A search was made for the biaxial strain in the (001) plane at which the density of AlAs (zinc blende) equals 3.67 g/cm³ to within 0.01 g/cm³, using PBE as implemented in VASP. Only the settings -3, -2, -1 and 0 % can be examined, as the runs are restricted to these values.

The search begins at 0 %, where the value is 3.59 g/cm³.

It is known that stretching a crystal usually lowers its density. As the result so far was too low, the search continued with -2 %, yielding 3.67 g/cm³.

This lies within the tolerance, and the search ended there.